## Finding the pressure that gives ZrRuPb2O6 (Fm-3m) a chosen maximum atomic spin moment

In this example we want to find the pressure at which the maximum atomic spin moment of ZrRuPb2O6 (Fm-3m) comes to 0.574 μB, within 0.060 μB. We answer this with calculations using LDA in VASP 6.6.1. Before these calculations, the crystal structures had already been relaxed with a different method, r2SCAN. Only 0, 2, 4 and 8 GPa are available as settings for the runs, and any answer must be chosen from among them.

We begin with a first run at 0 GPa, which gives 1.214 μB.

Since the first run sat at the edge of the available settings and its value was too high, all remaining candidates lie on one side. Of these, 2 GPa comes next, and it gives 1.145 μB.

The last step went in the right direction but not far enough, so we continue further to 8 GPa. This gives 0.000 μB.

The last two runs define a straight line that crosses the target at around 5.0 GPa. At 4 GPa, the closest setting to that, the result is 0.570 μB.

This is close enough to 0.574 μB to count as a match, so no further runs are needed. In total we made four runs.